# Screening of crystals that contain niobium for formation energy

Among 10 crystals that contain niobium, a crystal with a formation energy of -0.551 eV/atom within 0.060 eV/atom is sought. The formation energy is obtained for one candidate after another from PET-OMat-S calculations in UPET 0.3.1. Values of the mean nearest-neighbour distance from earlier calculations are available for all candidates and are tabulated below.

| candidate | mean nearest-neighbour distance (Å) |
|---|---|
| TiNb2CoCu6 (P4mm) | 2.52 |
| NbW2C2N (P3m1) | 2.20 |
| TaNb2VN4 (Pmm2) | 2.18 |
| TaNb3Sb2As2 (Pmm2) | 2.70 |
| Hf3Ti2NbN6 (Amm2) | 2.20 |
| TaNbAs2 (Pmm2) | 2.64 |
| HfNb2CN2 (Imm2) | 2.22 |
| NbCu (NiAs type) | 2.48 |
| Ta3NbGe4Bi2Sb2 (I4mm) | 2.80 |
| ZrHfNb2N4 (Pmc2_1) | 2.24 |

For crystals that contain niobium, earlier results indicate that the formation energy is mostly higher where the mean nearest-neighbour distance is larger. This trend is used to select the next candidate.

The initial candidate is Hf3Ti2NbN6, which gives -1.613 eV/atom. Since the result falls short of the target, the next candidate should have a larger mean nearest-neighbour distance. This is TaNbAs2 (2.64 Å), which gives -0.586 eV/atom. This crystal meets the target of -0.551 eV/atom within the tolerance and is the one sought.